Finding the strain along [001] under uniaxial stress at which VAlFe2 (Heusler) reaches a target maximum zone-centre phonon frequency without LO shift

At which strain along [001] under uniaxial stress the maximum zone-centre phonon frequency without LO shift of VAlFe2 (Heusler) comes to 407 cm⁻¹, within 2 cm⁻¹, is settled here by calculations with PBEsol in VASP. Only the settings -4.5, -3, -1.5 and 0 % were available for the runs.

The first run, at 0 %, gives 390 cm⁻¹. Because the opening run already used the outermost setting and came out too low, the search could move in one direction only. The next run used -1.5 %, with the result 402 cm⁻¹. The direction was right but the step too small, so the run continues further at -3 %, which yields 414 cm⁻¹. Neither of the adjacent settings -3 % and -1.5 % meets the tolerance, although the target of 407 cm⁻¹ lies between their results. The closest result belongs to -1.5 %, with 402 cm⁻¹. A linear estimate between the two puts the crossing at roughly -2.1 %.